**The density of crystals that contain gallium: locating a target value**

Calculations with PBE in VASP 6.6.1 are used to search 9 crystals that contain gallium for one with a density of 4.8 g/cm³, within 0.1 g/cm³. Only one candidate is calculated at a time.

The following table gives the known mean atomic mass of every candidate.

| candidate | structure | mean atomic mass (u) |
|---|---|---|
| GaIn2Sb2P | P3m1 | 95.64 |
| GaTlTeSe | Amm2 | 120.17 |
| GaIn2Au3Sb2 | Pmm2 | 141.72 |
| ScGa2BP4 | Pm | 39.89 |
| Ga3InAs4 | Pm | 77.96 |
| GaIn10Sn | C2 | 111.39 |
| Sc3AlGa2N6 | C2/m | 32.11 |
| ZnGa2Se4 | I-42m | 74.39 |
| AlGa3InAs5 | R3m | 72.56 |

Earlier results for crystals that contain gallium show that those with a higher mean atomic mass mostly have a higher density. This is used to guide the choice of the next candidate.

For GaIn2Au3Sb2, taken first, the density comes out as 9.3 g/cm³.

The value lies above the target. A candidate with a lower mean atomic mass is therefore needed, and ScGa2BP4, with 39.89 u, is calculated, giving 3.4 g/cm³.

A straight line through the last two results puts the target at a mean atomic mass of about 64.05 u. Of the remaining candidates, AlGa3InAs5 comes nearest (72.56 u), and it gives 4.8 g/cm³.

This crystal is therefore the one sought, and the search is ended.